# SiSn (I-4m2): pressure required for a given volume per atom

For SiSn (I-4m2), the pressure giving a volume per atom of 20.304 Å³, to within 0.080 Å³, was sought through a series of calculations with PBE in the unnamed code. The runs were restricted to the following settings: 0, 1.5, 3 and 6 GPa.

The search began at 3 GPa, where the calculation gave 21.056 Å³. The result up to this point was too high. Because pressure lowers the volume per atom, the setting was changed to 6 GPa. This gave 20.327 Å³. The result lay within the tolerance around the target of 20.304 Å³, so no further run was made.